For 14 crystals of space group Pm-3m, the question is which one reaches a maximum zone-centre phonon frequency without LO shift of 641.49 cm⁻¹ within 10.00 cm⁻¹. One candidate after another is calculated with PET-OMAD-S, using UPET 0.3.1.

Each candidate's bulk modulus, from earlier calculations, appears in the table below.

```
candidate  bulk modulus (GPa)
Sc3GaO                    107
Hf3InN4                   229
Ti4CN3                    280
Ti3InC                    147
Ta4C3N                    309
Sc3SnB                     84
Sc3AlO                     97
Ti3AlGe                    92
Sc3InO                    100
LuRh3B                    187
Y3TlC                      78
Y3InC                      79
ScRh3B                    201
Ca3GeN                     58
```

Guided by earlier results for crystals of space group Pm-3m, in which a higher bulk modulus mostly came with a higher maximum zone-centre phonon frequency without LO shift, the search picks its candidates accordingly.

The search starts with Sc3SnB, whose maximum zone-centre phonon frequency without LO shift is found to be 481.34 cm⁻¹. Since the result falls short of the target, the next candidate is ScRh3B, with a higher bulk modulus of 201 GPa. Its result is 587.76 cm⁻¹. From a straight line through the two latest points, a bulk modulus of about 260 GPa is expected to meet the target. Next comes Ti4CN3, whose bulk modulus of 280 GPa is the closest available, with a result of 638.71 cm⁻¹. With this value inside the tolerance, the search is complete after three runs.